This section asks which biaxial strain in the (0001) plane gives MgZn4S5 (R3m) a minimum direct gap of 4.063 eV, within 0.020 eV, and answers it with PBE0 calculations in the unnamed code. The crystal structures had been relaxed beforehand with PBE. Calculations can be done at -1.5, 0, +1.5 and +3 % and at no other setting.

The search begins at +1.5 %, with a result of 3.891 eV.

The result falls short of the target, and a single run gives no direction. A second run at -1.5 % yields 4.071 eV.

With this value the target of 4.063 eV is met, and no further run is needed.